### Searching films that contain vanadium for a target density of states near the Fermi level

The search covers 12 films that contain vanadium. The goal is a density of states near the Fermi level of 0.46 states/eV per atom within 0.02 states/eV per atom, calculated for each candidate in turn with PBE in the unnamed plane-wave code.

The following table shows, for each candidate, the mean nearest-neighbour distance that earlier calculations report.

| candidate | crystal structure | film | mean nearest-neighbour distance (Å) |
|---|---|---|---|
| VSiC2(11-20) | P3m1 | 6.3 Å | 1.8514 |
| TiVO4(010) | Cmmm | 9.9 Å | 1.8907 |
| VCrPt4(100) | C2/m | 16.8 Å | 2.6749 |
| VNi3(100) | I4/mmm | 3.5 Å | 2.3654 |
| Ta3V2N5(11-20) | – | 7 Å, V at the surface | 2.1028 |
| Ta3V2MoC6(11-20) | – | 9 Å, Mo at the surface | 2.1101 |
| Zr3VRu3Si2(10-10) | P-62m | 22.9 Å | 2.5983 |
| VSiGe(110) | F222 | 8.2 Å | 2.4843 |
| VW2N3(010) | Amm2 | 8.5 Å | 2.0868 |
| ScNb2VB4(010) | Amm2 | 6.6 Å | 2.0377 |
| VMo3Si2Ge2(100) | – | 10 Å, V at the surface | 2.5042 |
| VSi2(0001) | P6_422 | 10.6 Å | 2.4838 |

For films that contain vanadium, previous calculations show that mean nearest-neighbour distance and density of states near the Fermi level mostly rise together. A larger mean nearest-neighbour distance thus points to a higher density of states near the Fermi level, and we choose accordingly.

1. For ScNb2VB4(010), the first candidate, you obtain 0.72 states/eV per atom.
2. That is too high, so the next candidate has a smaller mean nearest-neighbour distance: VSiC2(11-20), with 1.8514 Å. It gives 0.46 states/eV per atom.

The value is close enough to 0.46 states/eV per atom, so this crystal is the answer.